Sought here is the pressure that gives Sc3GaO6 (R-3) a maximum zone-centre phonon frequency without LO shift of 700.4 cm⁻¹ within 4.0 cm⁻¹. The values come from PBE in the unnamed plane-wave code. Sampling is restricted to 0, 3, 6 and 12 GPa, with nothing in between.

A first calculation at 0 GPa returns 625.1 cm⁻¹.
Starting from an extreme setting gave a value that was too low. That leaves settings on one side only, and 3 GPa comes next, with a result of 644.8 cm⁻¹.
By a linear estimate, the target lies at about 11.5 GPa. Running at the nearest setting, 12 GPa, yields 698.4 cm⁻¹.
The target of 700.4 cm⁻¹ is met within the tolerance, and the search is complete after three runs.